Problem: determine the biaxial strain in the (0001) plane that gives HfSiC2 (P6_3mc) a volume per atom of 12.75 Å³ ± 0.02 Å³. Method: PBEsol, as run in Quantum ESPRESSO 7.5. Runs can be carried out at -2.25, -1.5, -0.75 and 0 %, and at no other setting.

The search starts at 0 %. The result there is 12.98 Å³. The value so far is too high. Since stretching a crystal usually gives it more volume, the next setting is −0.75 %, which gives 12.87 Å³. A straight line through the last two runs reaches the target at about −1.57 %. The nearest available setting is −1.5 %, which gives 12.76 Å³. The target is reached within the tolerance after three runs, and the search ends here.